Finding the share of S replaced by Se that gives ZrS2 (CdI2 type) a target lattice parameter a

This search looks for the share of S replaced by Se that brings the lattice parameter a of ZrS2 (CdI2 type) to 6.45 Å within 0.01 Å, using VASP with r2SCAN+D3(BJ). Calculations are possible at 0, 25, 50, 75 and 100 %, and at no other settings.

To begin, we calculate at 0 %. The result is 6.35 Å.

With the first run at the end of the range already too low, every remaining candidate lies on one side. The workflow picks 50 % and obtains 6.45 Å.

Since the value is within the tolerance, the workflow stops at this point.